### Finding the biaxial strain in the (100) plane at which Sr2Ca2As2O (Cmm2) reaches a given volume per atom

We want to find the biaxial strain in the (100) plane that brings the volume per atom of Sr2Ca2As2O (Cmm2) to 25.56 Å³, with a tolerance of 0.07 Å³, using r2SCAN calculations in VASP. The setting cannot be varied freely here, because results can be obtained at -2, -1, 0, +1 and +2 % and at no other values.

The first run, at +2 %, gives 25.93 Å³. At this stage the value is too high. It is known that stretching a crystal usually gives it more volume, and so the setting +1 % should bring the value closer to the target. The run gives 25.56 Å³. This is within the tolerance of the target, so the search ends here.